The question for Al2O3 (Pna2_1) is which biaxial strain in the (010) plane gives a density of 3.714 g/cm³ within 0.010 g/cm³. Runs with PBE in VASP settle it. The setting can take the values -2.4, -1.2, 0, +1.2 and +2.4 %, and runs at intermediate settings are not possible.

We start at 0 % and obtain 3.657 g/cm³. So far the result is too low. It is known that stretching a crystal usually lowers its density. This points to -1.2 % as the next setting, which yields 3.710 g/cm³. That meets the target of 3.714 g/cm³ within the tolerance. The search ends after two runs.